**Finding the share of As replaced by S at which ZnSnAs2 (I-42d) reaches a target distance to the site's neighbours**

In this protocol the share of As replaced by S is varied until the distance to the site's neighbours of ZnSnAs2 (I-42d), calculated with LDA in CP2K 2026.2, matches 2.5079 Å within 0.0010 Å. Runs are available at 0, 6.25, 12.5 and 25 % and at no other setting.

We begin at 0 %, where the calculation yields 2.5105 Å.

The extreme setting used in the first run produced a value that was too high, which leaves only one side of the range open. The run with 6.25 % follows and gives 2.5081 Å.

This lies within the tolerance around the target of 2.5079 Å, so the search ends here after two runs.